## Finding the biaxial strain in the (0001) plane that gives Al3Ir (P6_3/mmc) a desired density

This section seeks the biaxial strain in the (0001) plane at which Al3Ir (P6_3/mmc) attains a density of 7.55 g/cm³, to within 0.03 g/cm³, using RPBE as implemented in VASP. Calculations are available only at -4.5, -3, -1.5 and 0 %, so the answer can be given only in terms of these settings.

The search begins at -4.5 %, where the calculation yields 7.75 g/cm³.

The value obtained so far is too high, and since stretching a crystal usually lowers its density, the next run was placed at -3 %, which gave 7.56 g/cm³.

Since this agrees with the target of 7.55 g/cm³ within the tolerance, no further runs are needed.